The question is which of 11 crystals that contain gallium has a minimum direct gap of 1.6 eV, within 0.1 eV. We calculate the minimum direct gap for one candidate at a time, with PBE+D2 in Quantum ESPRESSO 7.5. The crystal structures had been relaxed with PBE before these calculations.

The following table gives the known mean atomic mass of the candidates.

| candidate | mean atomic mass (u) |
|---|---|
| GaN (zinc blende) | 41.9 |
| Ga2AsP (R3m) | 61.3 |
| GaN (NiAs type) | 41.9 |
| YSc2GaN4 (R3m) | 38.1 |
| Sc2GaInN4 (P-42m) | 41.3 |
| AlGaIn2N4 (Cm) | 47.8 |
| Sc3GaN4 (P6_3mc) | 32.6 |
| Al2GaIn4P7 (R3m) | 57.1 |
| Al2GaInN4 (P-42m) | 36.8 |
| Ga2O3 (R-3c) | 37.5 |
| GaInB2N4 (P-42m) | 32.8 |

To guide the choice, we rely on a trend seen in earlier results for crystals that contain gallium: where the mean atomic mass is higher, the minimum direct gap is mostly smaller. The first candidate is AlGaIn2N4. Its minimum direct gap comes out as 0.7 eV. Since we are below the target, we move to a lower mean atomic mass. GaInB2N4, at 32.8 u, gives 1.8 eV. A straight line through the two latest points gives a mean atomic mass of about 35.5 u. The nearest candidate left is Al2GaInN4 (36.8 u), which gives 1.8 eV. We are above the target and go to a higher mean atomic mass: the calculation for Sc2GaInN4, with a mean atomic mass of 41.3 u, yields 1.8 eV. The value exceeds the target. A candidate with a higher mean atomic mass is GaN (zinc blende) (41.9 u), and its result is 1.6 eV. This value matches the target of 1.6 eV, so the crystal is the one sought, and we stop here.